Among 10 crystals that contain magnesium, we look for one with a shear modulus of 32 GPa, within 2 GPa, calculating each candidate separately with CHGNet 0.3.0 in the chgnet package. The mean nearest-neighbour distance of each candidate is known from earlier calculations and is listed below.

| candidate | structure | mean nearest-neighbour distance (Å) |
|---|---|---|
| MgCdO2 | P4/mmm | 2.2700 |
| LuMg3 | Cu3Au type | 3.2649 |
| Mg2Si | antifluorite | 2.7550 |
| Mg2Pd | antifluorite | 2.7484 |
| Mg5CoO6 | P3m1 | 1.9985 |
| Mg3Sc | Cu3Au type | 3.1961 |
| MgTi2NiO6 | R3 | 1.9147 |
| Mg2Pb | antifluorite | 3.0069 |
| MgCrO3 | cubic perovskite | 2.0378 |
| MgMnSO | Cm | 2.2693 |

Among crystals that contain magnesium, a larger mean nearest-neighbour distance mostly goes with a lower shear modulus, according to earlier results. The search uses this to choose the next candidate.

Calculating Mg2Si first gives a shear modulus of 8 GPa. Since the value is too low, we turn to MgCrO3, with a smaller mean nearest-neighbour distance of 2.0378 Å. The result is 18 GPa. The value falls short of the target, so the next choice is MgTi2NiO6, whose mean nearest-neighbour distance is smaller at 1.9147 Å. Its result is 58 GPa. A linear estimate from the last two results places the target near a mean nearest-neighbour distance of 1.9947 Å. The closest remaining candidate is Mg5CoO6 (1.9985 Å), which yields 32 GPa. This crystal is the one that was looked for, and the search ends here.